For ScNbO4 (P-4m2), the aim was to find the pressure at which the density came to 5.28 g/cm³, to within 0.01 g/cm³. This was done by calculations with PBE, using Quantum ESPRESSO. Only the settings 0, 2, 4 and 8 GPa were open to calculation.

The first run, at 8 GPa, gave 5.39 g/cm³.

The value obtained so far was too high. Since pressure raises the density, the next run used 4 GPa, which gave 5.28 g/cm³.

Since the value was within the tolerance, the search concluded, having required two runs in all.